**Screening crystals that contain selenium for a target longitudinal speed of sound**

The goal was to identify which of 8 crystals that contain selenium has a longitudinal speed of sound of 2.774 km/s to within 0.100 km/s. For this purpose, the longitudinal speed of sound was calculated with PET-OMat-S+D3(BJ) in UPET, one candidate after another. For each candidate, the volume per atom obtained in earlier calculations is given in the table below.

```
candidate            volume per atom (Å³)
Al4SeC2S (I-4)                      15.69
Cd3PbSe4 (Cm)                       28.77
Ca2Mg4Se3S3 (P2/m)                  20.24
Mg5Zn3Te2Se6 (P1)                   26.19
ZnCd8Hg3Se10S2 (P1)                 27.76
GaSb3Te5Se (Pm)                     29.37
Mg6Te2Se3S (P3m1)                   27.41
BeCd5SeS5 (Cm)                      23.52
```

For crystals that contain selenium, a larger volume per atom has mostly been found alongside a lower longitudinal speed of sound in earlier results, which informed the order in which candidates were examined. The first candidate, Ca2Mg4Se3S3, gives a longitudinal speed of sound of 6.045 km/s. As the value lies above the target, the search continued with GaSb3Te5Se, which has a larger volume per atom of 29.37 Å³ and gives 2.816 km/s. With agreement within the tolerance, this crystal is the one sought, found after two runs.